### Selecting from films with (11-20) faces by ionisation energy

PBE0@PBE calculations in GPAW 26.7.0, one candidate at a time, are used to find which of 9 films with (11-20) faces has an ionisation energy of 7.11 eV to within 0.09 eV. Geometry relaxation was done separately, with PBEsol.

The candidates and their band gaps, as found in earlier calculations, are as follows.

```
candidate          crystal structure                    film  band gap (eV)
Zn3Hg2TeS4(11-20)                  –  8 Å, Te at the surface            3.1
GaAlN2(11-20)                    R3m                   4.7 Å            3.3
Mg3P2(11-20)                   P-3m1                   8.3 Å            2.3
Li4PCl(11-20)                   R-3m                   6.3 Å            2.6
SnPbSeS(11-20)                   R3m                   8.4 Å            2.0
MgCdTe2(11-20)                  P3m1                   4.6 Å            4.1
Li2TaNbO6(11-20)                 R-3                   5.2 Å            6.1
NaBiTe2(11-20)                   R3m                   7.9 Å            2.2
RbBa2PCl2(11-20)               P-6m2                   6.7 Å            1.7
```

For films with (11-20) faces, earlier results link band gap and ionisation energy: where the band gap is larger, the ionisation energy is mostly higher as well. This sets the order of the search.

1. The search starts at RbBa2PCl2(11-20), which gives an ionisation energy of 3.17 eV.
2. To bring the value up, MgCdTe2(11-20) is chosen for its larger band gap (4.1 eV). Result: 6.65 eV.
3. Too low, so a crystal with a larger band gap is next: Li2TaNbO6(11-20) (band gap 6.1 eV). It gives 8.49 eV.

The search ended without a match. Based on the results so far and the search rule, the wanted crystal should have a band gap between 4.1 eV and 6.1 eV, but none of the untried candidates falls in that range. The closest result was that of MgCdTe2(11-20), at 6.65 eV.